This section searches 10 crystals that contain gallium for a band gap of 1.54 eV, within 0.10 eV. Calculations are done individually with SIESTA 5.4.2, using LDA. Values of volume per atom for each candidate, from earlier calculations, are listed below.

| candidate | structure | volume per atom (Å³) |
|---|---|---|
| AlGaAsP | R3m | 21.3 |
| GaBPN | P3m1 | 11.6 |
| GaAuS2 | R-3m | 19.4 |
| GaAl3N4 | Cm | 10.5 |
| AlGaSbP | Pmm2 | 24.0 |
| GaTlTeSe | R3m | 29.3 |
| AlGaCu2S4 | I-4 | 18.0 |
| Al2GaInN4 | Cm | 11.7 |
| BeAlGaO4 | P2_1/m | 10.5 |
| Ga4As3P | I-42m | 21.7 |

Earlier results show that band gaps of crystals that contain gallium mostly fall as their volumes per atom rise. The choice of candidates follows this. First run: Al2GaInN4, with a band gap of 1.97 eV. The result exceeds the target. The next candidate has a larger volume per atom: AlGaCu2S4 (18.0 Å³), which gives 1.52 eV. This meets the target of 1.54 eV, so the search ends with this crystal after two runs.